Which of 14 crystals that contain sulfur has a band gap of 2.34 eV, within 0.10 eV? To answer this, the band gap is calculated for one candidate at a time with B3PW91 in PySCF 2.15.1. The structures used had previously been relaxed with r2SCAN. Known values of mean atomic mass for the candidates are as follows.

| candidate | structure | mean atomic mass (u) |
|---|---|---|
| Sn2TeS3 | C2 | 76.87 |
| Cd4Te3S | P-43m | 108.06 |
| La2SO2 | P-3m1 | 68.38 |
| Cu2S | Pn-3m | 53.05 |
| Ge3TeSeS | P3m1 | 76.09 |
| Cd4TeS3 | P-43m | 84.18 |
| Cd2Hg2SeS3 | P3m1 | 100.14 |
| ZnHgTeS | P3m1 | 106.41 |
| HgPbTeS | P3m1 | 141.86 |
| ZnHg2PbTe2S2 | P3m1 | 124.13 |
| Cd2TeS | P-4m2 | 96.12 |
| CdS | wurtzite | 72.23 |
| CdS | zinc blende | 72.23 |
| BaS | rock salt | 84.70 |

Among crystals that contain sulfur, a higher mean atomic mass has mostly gone with a smaller band gap in earlier results, and the choice of candidates is guided by this. First, HgPbTeS is calculated, giving a band gap of 0.87 eV. Too low, so the search moves to a lower mean atomic mass. ZnHgTeS, at 106.41 u, yields 0.80 eV. The value for ZnHgTeS departs from the target, contrary to expectation from its mean atomic mass. Other factors play a part, and the search proceeds. Since the result falls short of the target, CdS (wurtzite) is chosen next for its lower mean atomic mass of 72.23 u. Its value is 2.32 eV. This is the crystal sought, as its value is close enough to 2.34 eV.